## Search over pressure for a wanted lattice parameter a of Co2PdRuSi8 (Pmmm)

The aim was to find the pressure at which the lattice parameter a of Co2PdRuSi8 (Pmmm) reached 3.700 Å, within 0.007 Å. Calculations with PET-OMat-S in UPET 0.3.1 were used to answer this. Only the settings 0, 4, 8, 12 and 16 GPa were available for the runs.

Starting at 0 GPa, the calculated value was 3.781 Å.

The run left the value too high. As pressure usually shortens the lattice parameters, the setting was moved to 8 GPa, and the result was 3.704 Å.

This met the tolerance, and no further runs were needed. In total, two runs were made.